Among 13 crystals that contain aluminium, which one reaches a band gap of 7.307 eV, within 0.100 eV? We calculate the band gap with r2SCAN+D3(BJ) in the unnamed plane-wave code, candidate by candidate.

For each candidate, earlier calculations provide the formation energy. These values are collected below.

<table>
<tr><th>candidate</th><th>formation energy (eV/atom)</th></tr>
<tr><td>NbAlRhRu (P4mm)</td><td>−0.6906</td></tr>
<tr><td>AlGa3Te10 (P1)</td><td>−0.3054</td></tr>
<tr><td>Al2O3 (R-3c)</td><td>−3.3552</td></tr>
<tr><td>Al4Se3S (P3m1)</td><td>−0.8676</td></tr>
<tr><td>AlAgTe2 (P3m1)</td><td>−0.2771</td></tr>
<tr><td>AlInO3 (R32)</td><td>−2.5185</td></tr>
<tr><td>AlGa2In3P6 (C2)</td><td>−0.4543</td></tr>
<tr><td>Hf2AlPt2Sb (I-42d)</td><td>−1.0995</td></tr>
<tr><td>Ca2Al2Se5 (P-3m1)</td><td>−1.5364</td></tr>
<tr><td>Ca2AlAgS4 (I-42m)</td><td>−1.5684</td></tr>
<tr><td>Al5AsP3N (Imm2)</td><td>−0.7106</td></tr>
<tr><td>AlPSe2S2 (C2)</td><td>−0.6099</td></tr>
<tr><td>AlGa4P5 (Imm2)</td><td>−0.5625</td></tr>
</table>

Earlier results on crystals that contain aluminium help here. Where the formation energy is higher, the band gap is mostly smaller. The next candidate is chosen on this basis. The search begins with AlInO3, which gives 3.313 eV. The last result is too low. So the next candidate has a lower formation energy: Al2O3, at −3.3552 eV/atom. It gives 7.244 eV. This is the crystal we were looking for. Its result matches the target, 7.307 eV.